Which share of Sn replaced by Si gives SnO2 (rutile) a lattice parameter a of 4.7641 Å, within 0.0200 Å? Runs with rigid-ion Morse in LAMMPS are used to find it. Runs are available only at 0, 25, 50 and 75 %.

Starting at 50 %, the calculation gives 4.5459 Å.

The value is below the target. The direction is not yet known. A second run at 0 % gives 4.7602 Å. No further runs are needed. The tolerance is met.